We look for the strain along [001] under uniaxial stress that gives CsSnI3 (cubic perovskite) a volume per atom of 48.348 Å³, within 0.060 Å³. Each run is an r2SCAN calculation in the unnamed code. Runs were possible at a fixed set of settings only. These were -1.6, -0.8, 0, +0.8 and +1.6 %.

We start at 0 %. The result is 48.659 Å³. It is known that stretching a crystal usually gives it more volume. With the value too high, the search turns to -0.8 %. The result there is 48.359 Å³. The target is reached, and the search ends after two runs.